This search seeks the share of Pt replaced by Zr for which PtSi (Pnma) has a density of states near the Fermi level of 0.18 states/eV per atom, with a tolerance of 0.01 states/eV per atom. Each run is an HSE06 calculation performed in the unnamed code. Within this study, a crystal can be evaluated at 0, 6.25, 12.5 and 25 % only.

A first calculation is made at 25 % and returns 0.36 states/eV per atom. The initial calculation was made at an extreme setting and produced a value above the target. This leaves only settings on one side, and the search proceeds to 6.25 %, for which the result is 0.23 states/eV per atom. The direction of the last step was correct, but its size was insufficient. At 0 %, further along, the result is 0.18 states/eV per atom. This is within the tolerance around the target, and no further runs are needed. The search required three runs in total.